The Fermi velocity of TaRu3 (Cu3Au type) is to be brought to 5.009 ×10⁵ m/s, within 0.005 ×10⁵ m/s, by choosing the strain along [110] under uniaxial stress. Calculations use r2SCAN in VASP. Only the settings 0, +0.5, +1 and +1.5 % are available for calculation.

The search starts at +0.5 %, which gives 5.042 ×10⁵ m/s. The value is too high. The direction is not yet known, so a further run is made at +1.5 %. It yields 4.970 ×10⁵ m/s. A straight line through the last two runs reaches the target at about +0.96 %. The nearest available setting is +1 %, which gives 5.010 ×10⁵ m/s. This is within the tolerance. The search is complete.